## Searching among crystals of space group Cm that contain carbon for a chosen density

Which of 15 crystals of space group Cm that contain carbon reaches a density of 3.15 g/cm³, within 0.30 g/cm³? To answer this, I computed the density of one candidate at a time with PET-OMat-S in UPET 0.3.1.

The mean atomic mass of each candidate is already known and is listed in the table below.

```
candidate    mean atomic mass (u)
Si4GeSnPbC5                  47.6
Si7Ge3C2                     36.5
Si6GeC3                      27.7
Nb3CrC2                      59.1
TaMo3CN                      82.5
SiSnPbC                      91.5
Si6Sn5C                      64.5
SiGe4C                       55.1
Zr2Hf4CN5                    81.5
Si2GeSnC2                    45.3
Ge7C                         65.1
Hf2CN                        95.7
CrW2MoC4                     70.5
NbW2CN2                      83.4
SiGe3C                       51.6
```

Earlier results for crystals of space group Cm that contain carbon show that those with a higher mean atomic mass mostly have a higher density. I used this trend to guide the choice of candidates.

I began with Nb3CrC2 and found a density of 7.40 g/cm³. Since the result is above the target, the next candidate was Si7Ge3C2, with a lower mean atomic mass of 36.5 u. This gave 3.51 g/cm³. Drawing a straight line through the two most recent points, I expect the target at a mean atomic mass of roughly 34.4 u. I therefore calculated Si6GeC3, whose mean atomic mass of 27.7 u is the closest left, and obtained 3.19 g/cm³. With this result inside the tolerance, I identified this crystal as the one sought.